## Tuning the volume per atom of Ag6MoSiO8 (R3) by biaxial strain in the (10-10) plane

We looked for the biaxial strain in the (10-10) plane at which Ag6MoSiO8 (R3) has a volume per atom of 16.06 Å³, to within 0.01 Å³, using PET-OMat-S in UPET 0.3.1. Only the settings 0, +0.75, +1.5 and +2.25 % were available for the runs.

We started at 0 %, which gave 15.90 Å³. Because stretching a crystal usually gives it more volume and the last result was too low, the next setting followed directly: +0.75 %. Its run gave 15.96 Å³. A linear estimate from the last two runs gave about +2.00 %. At +2.25 %, the nearest available setting, the result was 16.06 Å³. With that, the target was met and the search was closed.